This section determines, by PET-OMat-S calculations in UPET 0.3.1, the biaxial strain in the (001) plane for which the strain normal to the plane of Si2GeO6 (C2) is 0.22 %, within 0.04 %. Calculations can be carried out only at the following settings: -1, -0.5, +0.5 and +1 %.

At −1 %, the first run yields 0.41 %. At this stage the result was too high. It is known that a crystal that is stretched in a plane usually gets thinner across it. Accordingly, the search moved to +0.5 %, where the calculated value was −0.20 %.

A straight line through the last two runs reaches the target at about −0.53 %. The nearest available setting, −0.5 %, gives 0.21 %. As this is within the tolerance of the target value, no further runs were made. The search required three runs.

The following table gives all runs in order of execution.

```
strain (%)  normal strain (%)
−1                       0.41
0.5                     −0.20
−0.5                     0.21
```